Problem: find the share of Hf replaced by Zr for which the Young's modulus of Hf3N4 (I-43d) equals 80.25 GPa within a tolerance of 1.00 GPa. Calculations use PET-OMat-S in UPET 0.3.1. Consider only 0, 16.7, 66.7, 83.3 and 100 %, since runs at any other setting are not possible here.

A first calculation at 100 % gives 62.39 GPa. The first value is too low, and it was obtained at an end of the range. Only one direction is left. Setting 83.3 % gives 65.32 GPa. The change was in the right direction but insufficient. Continuing to 66.7 % gives 71.19 GPa. A straight line through the last two runs reaches the target at about 41 %. The nearest available setting is 16.7 %, which gives 80.26 GPa. Since this agrees with the target 80.25 GPa within the tolerance, the search stops here.